To answer at which biaxial strain in the (11-20) plane the band gap of LuAl3O6 (R3) reaches 4.48 eV within 0.01 eV, runs with PBEsol in VASP are carried out. The crystal structures had been relaxed beforehand with PBE. Only the settings 0, +0.75, +1.5 and +2.25 % were available for the runs.

With 0 % as the first setting, the result is 4.70 eV. A value that is too high at an end of the range leaves just one direction to go. So the search moves to +1.5 %. This run gives 4.56 eV. Drawing a straight line through the last two results puts the target at about +2.36 %, so the next run is at +2.25 %, the nearest setting available. It gives 4.48 eV. The tolerance is satisfied at this point, which concludes the search.